Among 9 crystals of four elements, we look for a minimum direct gap of 3.00 eV. A deviation of up to 0.20 eV is accepted. Candidates are calculated one by one with PBE0+D3(BJ)-ATM, using the unnamed plane-wave code. Geometry: relaxed with r2SCAN before the calculations shown here.

For every candidate, we already know the mean atomic mass:

```
candidate	structure	mean atomic mass (u)
Mg4HfSiO8	F-43m	31
Ba2NbInO6	P4/mmm	58
Ba2TaInO6	P4/mmm	67
Sc2TaVO8	I-4	37
LaYAl2O6	R32	38
Mg4SiGeO8	F-43m	23
AlGa2SbAs2	P3m1	73
Mg4SiSnO8	F-43m	27
Mg4TiSiO8	F-43m	22
```

For crystals of four elements, a higher mean atomic mass mostly means a smaller minimum direct gap. We use this to choose the next candidate.

The search begins with Mg4SiGeO8, which gives 6.69 eV.

Too high. We move to a higher mean atomic mass and pick Ba2TaInO6, whose mean atomic mass is 67 u. This gives 4.13 eV.

Since the result is too high, we choose a crystal with a higher mean atomic mass. This is AlGa2SbAs2, at 73 u. Its result is 1.29 eV.

Result: no match. By the search rule and the data so far, the mean atomic mass should lie between 67 u and 73 u. The remaining candidates all fall outside this range. Closest result: Ba2TaInO6, with 4.13 eV.